This entry seeks the pressure at which NaH (rock salt) has a density of 1.608 g/cm³. A deviation of 0.020 g/cm³ is accepted. The runs use r2SCAN in GPAW 26.7.0. The permitted settings are 0, 3, 6 and 12 GPa. Runs at other settings are not possible.

At 0 GPa the result is 1.446 g/cm³. The result up to now is too low. The relevant fact is that pressure raises the density. This points toward 3 GPa. At 3 GPa the value is 1.599 g/cm³. The result matches the target of 1.608 g/cm³ within the tolerance. The search stops after two runs.